### Candidate search for a given shear modulus among crystals that contain molybdenum

15 crystals that contain molybdenum are candidates. Goal: shear modulus 67 GPa within 6 GPa. The shear modulus of each is computed in turn with LDA in VASP 6.6.1. Volume per atom from earlier calculations, by candidate:

| candidate | volume per atom (Å³) |
|---|---|
| ZrMoSi2 (Pmm2) | 15.848 |
| TiTaW2Mo4 (P4/mmm) | 15.330 |
| W3MoO12 (P4/mmm) | 13.563 |
| WMoN2 (Pmm2) | 9.887 |
| MnMo (CsCl type) | 12.647 |
| NiMo3 (Pm-3n) | 13.841 |
| MoTeSe (P-6m2) | 21.645 |
| ZrMoCN (P3m1) | 10.733 |
| NbCoRuMo (Pmmm) | 13.791 |
| NbMo2 (I4/mmm) | 15.819 |
| WMoSi4 (C2/m) | 13.196 |
| NaMoS3 (cubic perovskite) | 20.227 |
| WMo3N4 (P-6m2) | 9.740 |
| HfMoSi2 (Pmm2) | 15.507 |
| MoSiGe (I4mm) | 13.865 |

The choice relies on earlier results for crystals that contain molybdenum: where the volume per atom is larger, the shear modulus is mostly lower.

1. Candidate 1, WMoSi4: shear modulus 197 GPa.
2. Above target. NaMoS3, whose volume per atom is larger at 20.227 Å³, gives 32 GPa.
3. The value is too low. ZrMoSi2, with a smaller volume per atom of 15.848 Å³, comes next and gives 66 GPa.

This crystal matches the target of 67 GPa. The search ends after three runs.